## Tuning the volume per atom of Ag2GePbO4 (P-3m1) by pressure

The aim was to find the pressure that brings the volume per atom of Ag2GePbO4 (P-3m1) to 13.999 Å³, within 0.040 Å³. I calculated it with LDA in the unnamed plane-wave code. My runs can be set up at 0, 2, 4 and 6 GPa and nowhere else.

At 0 GPa, the first run gives 14.552 Å³.

So far the value is too high. Since pressure lowers the volume per atom, I moved to 4 GPa, which gives 13.976 Å³.

That result lies close enough to the target of 13.999 Å³, and the search stops after two runs.